Goal: find which of 14 crystals of space group Amm2 that contain platinum comes to a longitudinal speed of sound of 2.98 km/s, within 0.07 km/s. I ran MACE-MPA-0 in MACE 0.3.16, one candidate after another. Earlier calculations already give the mean nearest-neighbour distance for all candidates. Here they are:

| candidate | mean nearest-neighbour distance (Å) |
|---|---|
| Co3Pd2PtSi3 | 2.341 |
| NiPt5SiGe3 | 2.481 |
| Ni2Pd2PtRuSi3 | 2.370 |
| Ni2PdPtRu2Si3 | 2.335 |
| Ni2PdPt3Si3 | 2.395 |
| PtRu3Si2Ge2 | 2.515 |
| Ti3PtSi4 | 2.551 |
| NiPtGe | 2.405 |
| Fe3CoNiPt | 2.548 |
| La2Ag3Pt3 | 2.887 |
| Ni2PtRu3Si3 | 2.334 |
| Pd3Pt2RuSi3 | 2.435 |
| CuAg6Pt7 | 2.779 |
| ScNbPt2 | 2.722 |

Earlier results for crystals of space group Amm2 that contain platinum show that those with a larger mean nearest-neighbour distance mostly have a lower longitudinal speed of sound. I used this to guide the choice. For Ni2Pd2PtRuSi3, the first one I calculated, the longitudinal speed of sound is 5.21 km/s. To bring the value down I chose La2Ag3Pt3, with a larger mean nearest-neighbour distance (2.887 Å). It gives 3.00 km/s. That matches the target of 2.98 km/s within the tolerance, so this crystal is the one, found after two runs.